# The transverse strain of AgGaS2 (I-42d) as a function of strain along [001] under uniaxial stress

This section locates, by WC calculations in SIESTA, the strain along [001] under uniaxial stress for which the transverse strain of AgGaS2 (I-42d) equals −0.63 % within 0.06 %. Calculations are available only at -1.5, -0.75, +0.75 and +1.5 %.

The first run, at +0.75 %, gives −0.30 %.

It is known that a crystal that is stretched in one direction usually shrinks across it. As the result was too high, the search moved to +1.5 % and obtained −0.59 %.

With this, the search for −0.63 % is complete after two runs.